We want to find, among 12 crystals that contain tellurium, one with a maximum zone-centre phonon frequency without LO shift of 239.73 cm⁻¹ (within 5.00 cm⁻¹). Each candidate is calculated in turn using rVV10 in the unnamed code.

From earlier calculations, the mean nearest-neighbour distance of each candidate is already known:

| candidate | mean nearest-neighbour distance (Å) |
|---|---|
| PbAs2Te2O2 (R-3m) | 2.6231 |
| ScInTe3 (Cmc2_1) | 2.8595 |
| WMoTe2Se2 (P-6m2) | 2.6707 |
| TiTe2 (CdI2 type) | 2.8007 |
| Sc4GeTe7 (P-3m1) | 2.9208 |
| VTe2 (P6_3/mmc) | 2.7422 |
| FeTe (P4/nmm) | 2.5971 |
| Mo4Te3Se3S2 (P3m1) | 2.5973 |
| ZrNbTe2S2 (P-6m2) | 2.7417 |
| Ga2TeSe (P-6m2) | 2.5524 |
| SnSb2Te4 (R-3m) | 3.1233 |
| Cd4Te2SeS (Pmm2) | 2.7601 |

Earlier results show that, for crystals that contain tellurium, those with a larger mean nearest-neighbour distance mostly have a lower maximum zone-centre phonon frequency without LO shift. The choice of candidates follows this. First up is SnSb2Te4, and its maximum zone-centre phonon frequency without LO shift is 152.99 cm⁻¹. That falls short, so the next candidate is Sc4GeTe7, with a smaller mean nearest-neighbour distance of 2.9208 Å. Its result is 236.36 cm⁻¹. This crystal matches the target within tolerance, which ends the search.